Setting the in-plane stress of CoNi4Si10 (C2/m) by adjusting the biaxial strain in the (001) plane

At which biaxial strain in the (001) plane does the in-plane stress of CoNi4Si10 (C2/m) reach −2.07 GPa, within 0.20 GPa? Calculations with PBEsol in VASP answer this. Keep in mind that the crystal can be computed at -1, -0.5, +0.5 and +1 % only.

At −0.5 %, the first calculation gives −1.05 GPa.

The value so far is too high. Since more stretching needs more tensile stress, the next setting to try is −1 %, which gives −2.10 GPa.

Since this value lies within the tolerance, no further run is needed.